The task: find one of 11 crystals of three elements whose volume per atom is 10.31 Å³, within 0.90 Å³. We calculate candidates one by one with PBE in Quantum ESPRESSO.

We already know the mean atomic mass for each candidate:

```json
[
  {"candidate": "InHF2", "structure": "P4/mmm", "mean atomic mass (u)": 38.46},
  {"candidate": "Li4GeO4", "structure": "Cmcm", "mean atomic mass (u)": 18.27},
  {"candidate": "Al4AgPd", "structure": "P4/mmm", "mean atomic mass (u)": 53.70},
  {"candidate": "Ga2InSb3", "structure": "P3m1", "mean atomic mass (u)": 103.26},
  {"candidate": "Cs6Br4O", "structure": "R-3c", "mean atomic mass (u)": 103.01},
  {"candidate": "Ni2SiGe", "structure": "P2_1/c", "mean atomic mass (u)": 54.53},
  {"candidate": "YZnPb", "structure": "Imma", "mean atomic mass (u)": 120.50},
  {"candidate": "Cu3AgO2", "structure": "Cmce", "mean atomic mass (u)": 55.08},
  {"candidate": "Sc3AlO6", "structure": "Cm", "mean atomic mass (u)": 25.78},
  {"candidate": "AlBN2", "structure": "Cm", "mean atomic mass (u)": 16.45},
  {"candidate": "TaCrC2", "structure": "P-6m2", "mean atomic mass (u)": 64.24}
]
```

Earlier data on crystals of three elements show a trend. Those with a higher mean atomic mass mostly also have a larger volume per atom. We let this trend guide the search.

The first candidate is Sc3AlO6. Its volume per atom comes out as 11.51 Å³.

We need a lower value, so we move to a lower mean atomic mass. Li4GeO4 has 18.27 u and gives 9.84 Å³.

So this crystal is the one we want. The search ends.